Matching a required surface energy within films with (11-20) faces

The task is to find which of 10 films with (11-20) faces has a surface energy of 1.01 J/m², within 0.08 J/m². We calculate the surface energy one candidate at a time with PBEsol in the unnamed plane-wave code. The table below lists the mean nearest-neighbour distance of each candidate from earlier calculations.

```
candidate         crystal structure    film  mean nearest-neighbour distance (Å)
Al2O3(11-20)                    R-3   7.2 Å                                1.807
AlBN2(11-20)                    R3m   8.5 Å                                1.594
Ti2VCN2(11-20)                 P3m1   7.4 Å                                1.969
Ca2SF2(11-20)                 P-3m1   9.7 Å                                2.367
Si3C(11-20)                     R3m  10.2 Å                                1.998
InBiSbAs(11-20)                 R3m   6.2 Å                                2.830
Ga3In2Sb5(11-20)                R3m   6.7 Å                                2.698
Al3GaO6(11-20)                  R-3   7.3 Å                                1.784
CoCu2Ru(11-20)                 P3m1   3.9 Å                                2.388
SiGe2C(11-20)                  P3m1   7.0 Å                                2.080
```

Among films with (11-20) faces, those with a larger mean nearest-neighbour distance mostly have a lower surface energy, according to earlier results. We use this to choose the next candidate.

The search begins with SiGe2C(11-20). Its surface energy comes out at 0.54 J/m². The value undershoots, so we select Al3GaO6(11-20), whose mean nearest-neighbour distance of 1.784 Å is smaller. This gives 1.61 J/m². Fitting a straight line to the last two points gives a mean nearest-neighbour distance of roughly 1.950 Å. Of the remaining crystals, Ti2VCN2(11-20) comes closest at 1.969 Å. It yields 3.09 J/m². Ti2VCN2(11-20) breaks the rule of thumb and moves the value away from the target. Other factors besides mean nearest-neighbour distance clearly matter, so the search proceeds. To bring the value down, we pick a crystal with a larger mean nearest-neighbour distance, Si3C(11-20) at 1.998 Å. It gives 0.97 J/m². The result lies within the tolerance, so this is the crystal we look for, found after four runs.